This report tracks a search for the strain along [0001] under uniaxial stress that brings the mean nearest-neighbour distance of GdCo3B2 (P6/mmm) to 2.205 Å within 0.002 Å, using PBEsol in VASP 6.6.1. The available settings are limited to -3, -1.5, 0, +1.5 and +3 %.

At 0 %, the first run gives 2.198 Å. It is known that stretching a crystal usually moves its atoms apart. With the value too low, the next setting is +3 %, and it gives 2.213 Å.

By a straight line through the last two points, the target lies near +1.4 %. At +1.5 %, the closest available, the result is 2.206 Å. That lies within tolerance of the target of 2.205 Å. The search ends after three runs.